The question to be answered is at which pressure the density of SnSe2 (CdI2 type) reaches 6.23 g/cm³, within 0.05 g/cm³. It is answered by calculations with LDA in CP2K 2026.2. Calculations can be carried out at the following settings only: 0, 2, 4, 6 and 8 GPa.

A starting value of 6.99 g/cm³ is obtained at 6 GPa.
It is known that pressure raises the density. With the current value too high, the setting is therefore moved to 2 GPa, and 6.52 g/cm³ is obtained.
The linear estimate from the last two runs is about -0.5 GPa. Since 0 GPa is the nearest available setting, it is chosen, and it gives 6.20 g/cm³.
With 6.20 g/cm³ at 0 GPa, the result lies within the tolerance, and the search is ended after three runs.